We want the thickness of a film with (001) faces that brings the work function of SrSi (Cmcm) to 2.859 eV, give or take 0.007 eV. Calculations with PBE, run in VASP 6.6.1, are used to find it. The set-up allows 6.1, 8.1, 10.1 and 12.1 Å only, so any answer has to come from one of these.

We begin at 10.1 Å, which gives 2.897 eV. Too high so far. A second run at 8.1 Å is needed to see which way to move. Result: 2.948 eV. That step made things worse, and the next run goes the other way, to 12.1 Å. Result: 2.854 eV. Inside the tolerance, so no further runs are needed. Three runs in all.